Here we search for the thickness of a film with (110) faces that gives HgSe (zinc blende) a minimum direct gap of 0.50 eV, with a tolerance of 0.04 eV, by running HSE06 calculations in VASP. The structures used here were relaxed beforehand with PBE, another method. Runs are available at 6.7, 11.1, 15.5 and 20 Å and at no other settings.

To begin, we try 15.5 Å. The result is 0.68 eV. Since the value is too high and one run gives no direction, we probe at 11.1 Å. This gives 0.94 eV. Since the value moved away from the target, we switch direction and run at 20 Å, which gives 0.51 eV. That result is close enough to 0.50 eV, and we can stop.